For SnO2 (Pbcn), we ask which share of Sn replaced by Hf gives a lattice parameter a of 4.835 Å, with a tolerance of 0.010 Å, and answer it with r2SCAN runs in the unnamed code. Runs can be performed at 0, 25, 50 and 75 %, but not at any intermediate setting.

We start at 75 %, which gives 4.883 Å. The first run used an end setting of the range and gave a value that is too high, so only settings on one side remain. We therefore continue with 50 %, which gives 4.858 Å.

The last two runs suggest, on a straight line, a setting of about 27 %. We use 25 % and get 4.799 Å. The target of 4.835 Å lies between the results for 25 % and 50 %, which are neighbouring settings, but neither is within the tolerance. The closest is 50 %, with 4.858 Å. A straight line between the two results reaches the target at about 40 %.